## The share of Co replaced by Mn at which ZnCo3F8 (P2/m) reaches the wanted mean nearest-neighbour distance

The aim was a mean nearest-neighbour distance of 2.11 Å for ZnCo3F8 (P2/m), within 0.01 Å, by adjusting the share of Co replaced by Mn. All runs were SevenNet-0 calculations in SevenNet. We can run at 0, 33.3, 66.7 and 100 %, but not at anything in between or beyond those.

A first calculation at 0 % came out at 2.06 Å. The first run used a setting at one end of the range, and its result was too low. That leaves only the settings on one side, so I tried 66.7 % next, which gave 2.08 Å. The change was in the right direction, only too small. The next run, further on at 100 %, gave 2.12 Å. That falls within the tolerance, so no further runs were needed.